The question was what pressure brings the density of SiGe3C2 (P3m1) to 5.01 g/cm³, give or take 0.01 g/cm³. I searched for the answer with r2SCAN+rVV10 in the unnamed plane-wave code. Any run I do has to be at one of 0, 0.5, 1 and 2 GPa, as no other settings are possible.

The first calculation was at 0 GPa. It came out at 4.88 g/cm³. The last result was too low, and since pressure raises the density, 1 GPa was the sensible next setting. That run gave 4.95 g/cm³. The last two runs, joined by a straight line, point to about 1.86 GPa. I went with 2 GPa, the closest I could do, which gave 5.01 g/cm³. That does it: 2 GPa, with a value of 5.01 g/cm³, found in three runs.